Strain along [0001] under uniaxial stress required for a specified Fermi velocity in NbC (WC type)

This memo records a search for the strain along [0001] under uniaxial stress at which NbC (WC type) has a Fermi velocity of 5.09 ×10⁵ m/s, within 0.02 ×10⁵ m/s, using HSE06 in VASP. Before these calculations, all structures had been relaxed with r2SCAN. Calculations can be carried out for -1.6, -0.8, 0, +0.8 and +1.6 % only, and at no other setting.

Starting at 0 %, the calculation gives 5.28 ×10⁵ m/s. The value is too high, and the direction of change is not yet known. A second run at -1.6 % gives 5.46 ×10⁵ m/s. A straight line through the last two runs reaches the target at about +1.69 %. The nearest available setting is +1.6 %, which gives 5.09 ×10⁵ m/s. The run at +1.6 % gives 5.09 ×10⁵ m/s, which meets the target of 5.09 ×10⁵ m/s. Total: three runs.

Runs described above, in the order in which they were made:

```
strain (%)  mean Fermi velocity (×10⁵ m/s)
0                                     5.28
-1.6                                  5.46
1.6                                   5.09
```